**MgV2O6 (C2/m): transverse strain against strain along [100] under uniaxial stress**

Which strain along [100] under uniaxial stress brings the transverse strain of MgV2O6 (C2/m) to -0.117 %? We accept results within 0.008 %. Each run is done with Quantum ESPRESSO at the PBEsol level. Runs are only possible at -1.6, -0.8, +0.8 and +1.6 %.

Run 1 is at -0.8 % and gives 0.026 %.

The search stands at a value that is too high. It is known that a crystal that is stretched in one direction usually shrinks across it. Following that, the next setting is +0.8 %. It gives -0.053 %.

A straight line through the last two points hits the target near +2.10 %. Running at +1.6 %, the closest setting, gives -0.120 %.

This matches -0.117 % within the tolerance. No further runs are needed.

The table below lists every run described above, in the order it was made.

```json
[
  {"strain (%)": -0.8, "transverse strain (%)": 0.026},
  {"strain (%)": 0.8, "transverse strain (%)": -0.053},
  {"strain (%)": 1.6, "transverse strain (%)": -0.120}
]
```